## Strain along [100] under uniaxial stress as a control on the density of HfTeSe (P2/m)

I now ask what strain along [100] under uniaxial stress brings the density of HfTeSe (P2/m) to 7.74 g/cm³, allowing a tolerance of 0.02 g/cm³. To find out, I carried out a series of vdW-DF-cx calculations in SIESTA. Calculations are available only at the following settings: -2.4, -1.2, 0, +1.2 and +2.4 %.

The first run, at 0 %, gives 7.89 g/cm³. The value so far is too high. Since stretching a crystal usually lowers its density, I move to +1.2 %, which gives 7.81 g/cm³. A linear estimate from the last two results places the target near +2.2 %. I therefore ran at +2.4 %, the closest setting available, which gives 7.73 g/cm³. With this result inside the tolerance, no further runs are needed. The search took three runs.

I summarise the runs of this section in the table below, keeping the order in which they were done.

```
strain (%)  density (g/cm³)
0                      7.89
1.2                    7.81
2.4                    7.73
```